Calculations with Stillinger-Weber in LAMMPS 22 Jul 2025 are used to find the share of Zn replaced by Hg at which the lattice parameter a of ZnSe (zinc blende) equals 5.86 Å within 0.02 Å. Runs are restricted to 0, 25, 50, 75 and 100 %, and the search is confined to these settings.

First, 100 %: the run gives 6.08 Å.

The search began at the limit of the available settings, and the result there was too high. With only one direction left open, the next run took 50 % and returned 5.87 Å.

Since the result is within the tolerance, the search ends.